Locating a chosen density of states at the Fermi level within crystals that contain palladium

Among 8 crystals that contain palladium, I searched for one whose density of states at the Fermi level equals 0.330 states/eV per atom to within 0.004 states/eV per atom, using PBE calculations in CP2K, one candidate at a time.

From earlier calculations, I have the following values of mean nearest-neighbour distance for the candidates.

| candidate | mean nearest-neighbour distance (Å) |
|---|---|
| PdPtSiGe (Pmn2_1) | 2.4811 |
| CoPdSi2Ge2 (R-3m) | 2.4006 |
| CuPdSi4 (R-3m) | 2.4565 |
| PdF2 (rutile) | 2.1357 |
| PdPtGe2 (P4mm) | 2.5682 |
| PdPtGe2 (Pmc2_1) | 2.5219 |
| NiPdSi2 (Pmn2_1) | 2.3615 |
| Ni2PdPtSi4 (Pm) | 2.3636 |

Earlier results for crystals that contain palladium show that those with a larger mean nearest-neighbour distance mostly have a lower density of states at the Fermi level. I used this to guide the choice of the next candidate.

The first candidate is PdPtSiGe, whose density of states at the Fermi level comes out as 0.299 states/eV per atom. The value is below the target. Moving to a smaller mean nearest-neighbour distance, I calculated CuPdSi4, whose mean nearest-neighbour distance is 2.4565 Å, and found 0.285 states/eV per atom. This does not follow the rule of thumb: CuPdSi4 lies further from the target. The mean nearest-neighbour distance alone therefore does not decide the result, and I continued. Since the result falls short of the target, the next candidate has a smaller mean nearest-neighbour distance. I took CoPdSi2Ge2 (2.4006 Å) and obtained 0.279 states/eV per atom. Contrary to expectation, CoPdSi2Ge2 ends up further from the target, a reminder that the mean nearest-neighbour distance is not all that counts. I continued from this point. To raise the result, I turned to NiPdSi2, which has a smaller mean nearest-neighbour distance of 2.3615 Å. Its result is 0.328 states/eV per atom. With this result, the crystal meets the target value 0.330 states/eV per atom, and no further candidates were needed.